Aim: find among 9 arsenic-doped crystals one whose change in volume per atom is -1.72 %, within 0.10 %. Candidates are run one by one with MACE-MPA-0+D3(BJ) in MACE.

Values of distance to the site's neighbours already calculated for the candidates:

\begin{tabular}{lrrr}
\hline
candidate & crystal structure & defect & mean distance to neighbours (Å) \\
\hline
Sb4Te3Se3 & P1 & As-doped, cell of 30 atoms & 2.9467 \\
W2SeS3 & P-3m1 & As-doped, cell of 36 atoms & 2.5679 \\
GaAlN2 & Cm & As-doped, cell of 36 atoms & 2.2616 \\
Sn4SeS7 & Pm & As-doped, cell of 24 atoms & 2.6882 \\
SiGe & R-3m & As-doped, cell of 28 atoms & 2.4628 \\
ZrHfSe3S3 & Pm & As-doped, cell of 32 atoms & 2.8024 \\
BiSb3Te3Se3 & Cm & As-doped, cell of 30 atoms & 2.9648 \\
Zn3P2 & P4\_2/nmc & As-doped, cell of 40 atoms & 2.4309 \\
CuBiSCl2 & Cmcm & As-doped, cell of 30 atoms & 2.3142 \\
\hline
\end{tabular}

As a guide: in earlier results for arsenic-doped crystals, a larger distance to the site's neighbours usually came with a smaller change in volume per atom.

Starting with As-doped Sn4SeS7: 0.07 %. Too high. Moving to a larger distance to the site's neighbours, we try As-doped Sb4Te3Se3 (2.9467 Å), which gives -1.68 %. This is the crystal we were looking for, so the search stops here.